**A search over crystals of space group P4_2/mnm for a set formation energy**

The task is to find, among 10 crystals of space group P4_2/mnm, a crystal whose formation energy is −0.510 eV/atom. A deviation of 0.030 eV/atom is allowed. The calculations use PBE in VASP, one crystal after another. The table lists the known mean atomic mass of each candidate.

| candidate | mean atomic mass (u) |
|---|---|
| Nb6V4Pt5 | 115.8 |
| YNi4P2 | 55.1 |
| SmV4P2 | 59.4 |
| ErZrZnFe2 | 87.1 |
| Nb4Mn5Mo6 | 81.5 |
| Nb2CdSe6 | 85.8 |
| In3Co | 100.8 |
| ZnBi2O6 | 64.4 |
| HfFe4Si2 | 65.4 |
| HfNi4As2 | 80.4 |

To choose, we look at earlier results for crystals of space group P4_2/mnm. There, a higher formation energy mostly goes with a higher mean atomic mass.

1. The search begins with YNi4P2, which gives −0.843 eV/atom.
2. Too low. We move to a higher mean atomic mass and choose HfNi4As2 (80.4 u). This gives −0.498 eV/atom.

The calculation for HfNi4As2 gives −0.498 eV/atom, within the tolerance. The answer is HfNi4As2, found after two runs.